# Finding the share of Sn replaced by Si that gives SnS2 (CdI2 type) a chosen distance to the site's neighbours

The question is which share of Sn replaced by Si brings the distance to the site's neighbours of SnS2 (CdI2 type) to 2.397 Å, within 0.001 Å. Runs with rVV10 in the unnamed code are used to find it. The available runs cover the settings 0, 5.56, 11.11 and 16.67 %. No other setting can be run.

A first calculation is made at 11.11 %. It yields 2.399 Å. Since the value is too high and one run gives no direction, the next run is at 0 %. It yields 2.624 Å. The result moved away from the target. The search therefore turns to 16.67 %, on the opposite side, which gives 2.397 Å. The result meets the target of 2.397 Å within the tolerance. No further run is needed, and the search ends after three runs.